# Determination of the biaxial strain in the (0001) plane at which ScN (P6_3/mmc) attains a target density

It was to be determined at which biaxial strain in the (0001) plane the density of ScN (P6_3/mmc) comes to 3.78 g/cm³ within 0.01 g/cm³. Calculations were performed with ABINIT 10.8.3 at the LDA level. For this search, computations are limited to the settings -1.5, -0.75, 0, +0.75 and +1.5 %.

At −0.75 %, a value of 3.87 g/cm³ was obtained in the first run. A value that is too high has been obtained up to this point. Since stretching a crystal usually lowers its density, the setting 0 % is selected next, and the result is 3.82 g/cm³. The last two results, joined by a straight line, place the target at about +0.60 %. At +0.75 %, the nearest setting available, 3.78 g/cm³ was obtained. The target of 3.78 g/cm³ is thus met within the tolerance, and the search is ended after three runs.